## Screening crystals with the zinc-blende structure by minimum direct gap

This search goes through 12 crystals with the zinc-blende structure to find one with a minimum direct gap of 7.74 eV within 0.30 eV. Candidates are calculated one by one using PBEsol in VASP.

For each candidate, the formation energy is known from previous calculations:

| candidate | formation energy (eV/atom) |
|---|---|
| YP | −1.037 |
| ZnS | −0.815 |
| RbBr | −1.746 |
| GeC | 0.359 |
| CdSe | −0.560 |
| BeTe | −0.348 |
| TiC | −0.145 |
| LiF | −2.942 |
| GaN | −0.621 |
| ZrC | −0.229 |
| BN | −1.389 |
| ScAs | −0.812 |

Earlier results for crystals with the zinc-blende structure show that those with a higher formation energy mostly have a smaller minimum direct gap. We use this to guide the choice.

Our first candidate, ScAs, gives a minimum direct gap of 1.48 eV. Since the result is too low, the next candidate should have a lower formation energy. We take LiF (−2.942 eV/atom) and get 7.67 eV. With this result, the crystal we were after has been found.